## Selecting from crystals that contain tellurium by band gap

Which of the 9 crystals that contain tellurium reaches a band gap of 2.68 eV, within 0.08 eV, follows from calculations with HSE06 in VASP 6.6.1, run for one candidate at a time. The geometries rest on a prior relaxation with PBE, a different method from the one used for the values.

The candidates and their known mean atomic masses are as follows.

```json
[
  {"candidate": "CsKTeCl6", "structure": "F-43m", "mean atomic mass (u)": 57},
  {"candidate": "GeTe", "structure": "NiAs type", "mean atomic mass (u)": 100},
  {"candidate": "Ca2TeSe", "structure": "R-3m", "mean atomic mass (u)": 72},
  {"candidate": "YbTe", "structure": "rock salt", "mean atomic mass (u)": 150},
  {"candidate": "LiInTe2", "structure": "R3m", "mean atomic mass (u)": 94},
  {"candidate": "SrMgTeSe", "structure": "R3m", "mean atomic mass (u)": 80},
  {"candidate": "ZnCd2Te2Se", "structure": "P3m1", "mean atomic mass (u)": 104},
  {"candidate": "SnPbTeS", "structure": "Cm", "mean atomic mass (u)": 121},
  {"candidate": "MgZn2HgTe4", "structure": "P-4m2", "mean atomic mass (u)": 108}
]
```

Among crystals that contain tellurium, a higher mean atomic mass mostly goes with a smaller band gap, according to earlier results. The search uses this to choose candidates.

A calculation for MgZn2HgTe4, the first candidate, gives a band gap of 1.45 eV. That is too low, so the next candidate has a lower mean atomic mass: Ca2TeSe, with a mean atomic mass of 72 u. It gives 2.42 eV. A straight line through the last two results puts the target at a mean atomic mass of about 62 u. Among the remaining candidates, CsKTeCl6 comes nearest (57 u) and gives 3.49 eV. After three runs, the search stops with no crystal found. The results and the guiding rule give the wanted crystal a mean atomic mass between 57 u and 72 u, yet none of the untried candidates lies there. Ca2TeSe comes closest, with 2.42 eV.